I searched for the pressure at which the calculated maximum zone-centre phonon frequency without LO shift of NbC (rock salt) equals 559 cm⁻¹ within 1 cm⁻¹. All runs used PBEsol in Quantum ESPRESSO. Only a fixed set of settings could be run, namely 0, 2.5, 5 and 7.5 GPa.

At 0 GPa, the first calculation yielded 542 cm⁻¹.

Since the first result, taken at the outermost setting, was too low, only one direction was left to explore. The next run used 5 GPa and returned 559 cm⁻¹.

This is within the tolerance, so the search ended there after two runs.